Looking among 8 crystals that contain oxygen for a Young's modulus of 87 GPa within 6 GPa. Young's modulus is calculated for one candidate at a time, with SevenNet-0 in SevenNet.

From earlier calculations, the candidates have the following formation energies.

```
candidate     structure  formation energy (eV/atom)
SrCa4O5            C2/m                     -2.9252
TiAl3O6              R3                     -2.9460
ZrRuPb2O6          C2/m                     -1.7086
La4Sn3PbO4         I4mm                     -2.2135
Mg2AlGaIn2O8         Pm                     -2.2399
Mg2HfTiO6        P4/mmm                     -2.5663
Ca2NbBiO6          Amm2                     -2.4139
Li3Al2GaO6         C2/m                     -2.5017
```

Earlier results for crystals that contain oxygen show that those with a higher formation energy mostly have a lower Young's modulus. This guides the choice.

Start with La4Sn3PbO4. Its Young's modulus is 42 GPa.

The result is too low, so Li3Al2GaO6 follows, its formation energy lower at -2.5017 eV/atom. Result 184 GPa.

The last two results, joined by a straight line, reach the target at a formation energy of approximately -2.3048 eV/atom. The next candidate is therefore Mg2AlGaIn2O8 (-2.2399 eV/atom), giving 147 GPa.

The search ended without a match after three runs. From the results so far and the search rule, the wanted crystal should have a formation energy between -2.2399 eV/atom and -2.2135 eV/atom, but no untried candidate falls in that range. The closest result was that of La4Sn3PbO4, at 42 GPa.